Calculations with PET-OMat-S in UPET are run on one candidate at a time to find which of 11 indium-doped crystals has a substitution energy of 1.1 eV, within 0.2 eV. For each candidate, the change in volume per atom from earlier calculations is as follows.

| candidate | crystal structure | defect | change in volume (%) |
|---|---|---|---|
| AlGaO3 | C2/m | In-doped, cell of 30 atoms | 3.48 |
| Si5GeSnC5 | P3m1 | In-doped, cell of 36 atoms | 2.94 |
| Si5Ge6Sn | P3m1 | In-doped, cell of 48 atoms | -0.21 |
| GeSiC2 | P-4m2 | In-doped, cell of 32 atoms | 2.35 |
| CdAs2 | I4_122 | In-doped, cell of 24 atoms | 1.67 |
| ScS | rock salt | In-doped, cell of 54 atoms | 1.78 |
| MgHg4S5 | R3m | In-doped, cell of 30 atoms | 0.11 |
| Sr2NCl | R-3m | In-doped, cell of 28 atoms | -0.83 |
| Hf3Sn3N8 | R-3m | In-doped, cell of 28 atoms | 0.60 |
| SiC | zinc blende | In-doped, cell of 54 atoms | 2.04 |
| ScTe | NiAs type | In-doped, cell of 36 atoms | 1.63 |

Among indium-doped crystals, a larger change in volume per atom has mostly gone with a higher substitution energy in earlier results. The choice follows this.

First comes In-doped ScTe. Its substitution energy is 1.9 eV. That is too high. The next candidate has a smaller change in volume per atom: In-doped Hf3Sn3N8 (0.60 %), which gives 1.0 eV. That matches the target of 1.1 eV within the tolerance, so this is the crystal looked for, found after two runs.